Which of the crystals that contain aluminium has the wanted formation energy?

The task is to find, among 15 crystals that contain aluminium, a crystal whose formation energy is -0.94 eV/atom, to within 0.10 eV/atom. Each candidate is calculated in turn with MACE-MPA-0+D3(BJ) in MACE. The following table shows the mean nearest-neighbour distance of the candidates, as found in earlier calculations.

```
candidate           mean nearest-neighbour distance (Å)
LaYScAlO6 (R3)                                    2.012
InAlSb2 (F-43m)                                   2.704
YSc2AlN4 (I-4m2)                                  2.173
Ce2AlGaO6 (R-3)                                   2.008
ScAlIn2O6 (P-6m2)                                 2.007
AlCuS2 (I-42d)                                    2.267
Al6SbAsP4 (Cm)                                    2.383
AlAgSe2 (I-42d)                                   2.461
CaHfAl2O6 (P4/mmm)                                1.968
AlInS3 (R32)                                      2.441
Al5As3P2 (R3m)                                    2.402
AlGaIn2Se6 (P-6m2)                                2.564
AlTlSb2 (P-4m2)                                   2.727
AlInO3 (R3)                                       1.953
Y2AlGaO6 (R-3)                                    1.972
```

In earlier results for crystals that contain aluminium, the mean nearest-neighbour distance and the formation energy have mostly risen together, so that a larger mean nearest-neighbour distance usually means a higher formation energy. We follow this pattern when choosing the next candidate. For the first candidate, Ce2AlGaO6, the formation energy is -3.11 eV/atom. As the value falls short of the target, a crystal with a larger mean nearest-neighbour distance is chosen next. This is AlAgSe2, at 2.461 Å, and the result is -0.59 eV/atom. Joining the last two results with a straight line points to a mean nearest-neighbour distance near 2.398 Å. The closest remaining candidate is Al5As3P2, at 2.402 Å, which yields -0.48 eV/atom. The result for Al5As3P2 moved away from the target, against the rule of thumb. So the mean nearest-neighbour distance is not all that counts. The search continues. To lower the result, we choose AlCuS2, whose mean nearest-neighbour distance of 2.267 Å is smaller. The calculation gives -0.88 eV/atom. This matches the target within the tolerance, so this crystal is the one we were looking for.